For WMoTeSe3 (P3m1), runs with rev-vdW-DF2 in CP2K search for the strain along [11-20] under uniaxial stress that brings the minimum direct gap to 0.80 eV, within 0.01 eV. At settings other than -2.25, -1.5, -0.75 and 0 %, no runs can be done.

A first calculation at −0.75 % returns 0.77 eV. With the value below target and no direction yet known, a run at 0 % follows and yields 0.73 eV. From the last two results, a straight line suggests roughly −1.31 %. The nearest choice is −1.5 %, which gives 0.80 eV. This falls within the tolerance, so the search for 0.80 eV ends with three runs.